Using PBEsol in Quantum ESPRESSO, I searched for the biaxial strain in the (0001) plane at which Ga3InO6 (R3) has a minimum direct gap of 2.42 eV, within 0.01 eV. Calculations are possible at -2.4, -1.6, -0.8 and 0 % only, and at no other setting.

A first calculation at -1.6 % gives 2.38 eV.

Too low, but from one run alone I could not tell which way to move. A second run at 0 % gives 2.27 eV.

Drawing a straight line through the last two points puts the target at about -2.18 %. At -2.4 %, the closest available setting, the result is 2.42 eV.

With this result the search is finished, after three runs in total.